## A target formation energy among crystals that contain tantalum

Which of 8 crystals that contain tantalum has a formation energy of -2.39 eV/atom, within 0.09 eV/atom? To answer this, candidates are calculated one after another with PBEsol in Quantum ESPRESSO 7.5. The table below lists the mean nearest-neighbour distance of every candidate, taken from earlier calculations.

| candidate | mean nearest-neighbour distance (Å) |
|---|---|
| Ba2TaBiO6 (P2_1/c) | 2.183 |
| Hf3TaC4 (Pm-3m) | 2.280 |
| TaWMo (Amm2) | 2.738 |
| Na2TaNbO6 (R-3) | 2.064 |
| Ta3AlC2 (P6_3/mmc) | 2.290 |
| TaIr6SiGe (P-6) | 2.571 |
| Ta2Si (I4/mcm) | 2.585 |
| TaAl2B6 (R-3m) | 1.949 |

The choice was guided by earlier results for crystals that contain tantalum, among which those with a larger mean nearest-neighbour distance mostly also have a higher formation energy.

Starting with TaWMo, the calculated formation energy is -0.12 eV/atom. This is too high, so a crystal with a smaller mean nearest-neighbour distance is next: Na2TaNbO6, whose mean nearest-neighbour distance is 2.064 Å. It gives -2.64 eV/atom. A straight line through the last two results puts the target at a mean nearest-neighbour distance of about 2.131 Å. Of the remaining candidates, Ba2TaBiO6 comes nearest (2.183 Å), and it gives -2.49 eV/atom. The last two results give a linear estimate of about 2.262 Å for the mean nearest-neighbour distance. Among the candidates left, Hf3TaC4 is closest with 2.280 Å, and its result is -0.96 eV/atom. The closest result in this search was -2.49 eV/atom for Ba2TaBiO6. Based on the rule used and on all results so far, the wanted crystal needs a mean nearest-neighbour distance between 2.183 Å and 2.280 Å, and none of the remaining candidates has one. The search therefore ends without finding it.